## How the mean nearest-neighbour distance of Ta3VW2N6 (Pmm2) responds to biaxial strain in the (001) plane

The target is a mean nearest-neighbour distance of 2.165 Å for Ta3VW2N6 (Pmm2), with a tolerance of 0.003 Å. The setting varied is the biaxial strain in the (001) plane. Each run uses PET-OMAD-S in UPET 0.3.1. Calculations could be carried out at -1.5, 0, +1.5 and +3 % and at no other settings.

We begin at 0 %. The result is 2.158 Å. The result so far is too low. It is known that stretching a crystal usually moves its atoms apart. The next run therefore uses +1.5 %. It gives 2.171 Å. Neither 0 % nor +1.5 % gives a result within the tolerance. Their results lie on opposite sides of the target of 2.165 Å. The closest value is 2.171 Å, from +1.5 %. Linear interpolation between them gives approximately +0.8 %.